Out of 9 crystals that contain oxygen, the aim was to find one with a density of 5.1 g/cm³, allowing 0.1 g/cm³. Candidates were calculated one after another with PET-OMat-S in UPET.

The mean atomic mass of each candidate was already known and was listed in the table below.

\begin{tabular}{lr}
\hline
candidate & mean atomic mass (u) \\
\hline
NaHO (R3m) & 13.3 \\
Li2NbBiO6 (Fm-3m) & 41.2 \\
MgZn7O8 (Pm) & 38.1 \\
Ba2ScTaO6 (P4/mmm) & 59.7 \\
Sr2MoO4 (I4/mmm) & 47.9 \\
SrVZnO4 (I4mm) & 38.3 \\
CrCuSn2O6 (R3) & 44.9 \\
BaZrHfPbO6 (Pmmm) & 71.0 \\
Li2GeTeO6 (R3) & 31.0 \\
\hline
\end{tabular}

For crystals that contain oxygen, earlier results indicated that a higher mean atomic mass mostly went with a higher density. We used this to choose among the candidates.

The first candidate was SrVZnO4, whose density came out as 4.9 g/cm³. The value lay below the target, so the search moved to a higher mean atomic mass. For Li2NbBiO6, with 41.2 u, the calculation gave 5.0 g/cm³. The result was within the tolerance of the target, which identified this crystal as the one sought.